Which of 9 crystals that contain tin has a maximum zone-centre phonon frequency without LO shift of 1076 cm⁻¹, within 30 cm⁻¹? The maximum zone-centre phonon frequency without LO shift is calculated for one candidate at a time with PET-OMAD-S in UPET.

The mean atomic mass is available for all candidates before the search. The list follows.

| candidate | structure | mean atomic mass (u) |
|---|---|---|
| WSnO5 | Pmc2_1 | 55 |
| HfSnN2 | Ima2 | 81 |
| TaSi3SnC3 | Pmm2 | 52 |
| YPt2Sn | Heusler | 149 |
| Ag7Au2Sn3 | Amm2 | 125 |
| InAg5SnSb | Pmm2 | 112 |
| Cu5AuSn4Bi2 | Cm | 117 |
| Rb2HgSnTe4 | I-42m | 125 |
| SnSO | P2_13 | 56 |

Earlier results for crystals that contain tin show that a higher mean atomic mass mostly goes with a lower maximum zone-centre phonon frequency without LO shift. This guides the choice of candidates.

WSnO5 is calculated first. It gives 1012 cm⁻¹. The value falls short. Moving to a lower mean atomic mass, the next candidate is TaSi3SnC3 (52 u). It gives 1092 cm⁻¹. That is close enough to 1076 cm⁻¹. This crystal is the one looked for.